**Solving for strain along [001] under uniaxial stress: the mean nearest-neighbour distance of NbReB (Fmmm)**

The task: find the strain along [001] under uniaxial stress at which NbReB (Fmmm) has a mean nearest-neighbour distance of 2.3862 Å, to within 0.0004 Å. We compute with PBE in Quantum ESPRESSO 7.5. Runs are possible at -1.5, 0, +1.5 and +3 %, and at no other setting.

The first run, at +3 %, gives 2.3948 Å.
The current result is too high. We use the fact that stretching a crystal usually moves its atoms apart and choose +1.5 % as the next setting. This run gives 2.3917 Å.
Through the last two results, a straight line hits the target near -1.2 %. At -1.5 %, the nearest setting we can use, we get 2.3862 Å.
This matches the target 2.3862 Å within the tolerance, so no further run is needed. The search uses three runs.

Below, the runs appear in the order in which we perform them.

```
strain (%)  mean nearest-neighbour distance (Å)
3                                        2.3948
1.5                                      2.3917
-1.5                                     2.3862
```